## Finding the pressure that gives B6P (R-3m) a chosen mean nearest-neighbour distance

For B6P (R-3m), the aim is a mean nearest-neighbour distance of 1.7584 Å, within 0.0009 Å. The pressure is varied, and each setting is calculated with AM05 in VASP. Runs can be carried out at 0, 1.5, 3 and 6 GPa, and at no other setting.

The initial run is made at 0 GPa and gives 1.7627 Å. The value so far is too high. It is known that pressure usually brings the atoms closer together. The next run therefore uses 3 GPa, which gives 1.7537 Å. A straight line through the last two runs reaches the target at about 1.4 GPa. The nearest available setting is 1.5 GPa, which gives 1.7581 Å. With this value the target is reached within the tolerance. The search is complete.

The complete sequence of runs is given in the table that follows.

```
pressure (GPa)  mean nearest-neighbour distance (Å)
0                                            1.7627
3                                            1.7537
1.5                                          1.7581
```